To answer at which biaxial strain in the (0001) plane the volume per atom of Sb2TeSeS (R3m) reaches 27.98 Å³ within 0.03 Å³, runs with PET-MAD-S 1.6+D3(BJ) in UPET 0.3.1 are carried out. Within this work, runs are possible at -0.75, 0, +0.75 and +1.5 % and at no other settings.

With -0.75 % as the first setting, the result is 27.59 Å³. It is known that stretching a crystal usually gives it more volume. With the present value too low, the next run therefore uses +0.75 %, which yields 27.99 Å³. With this value inside the tolerance, the search is complete after two runs. By interpolation between the runs, the exact value of 27.98 Å³ corresponds to about +0.713 %.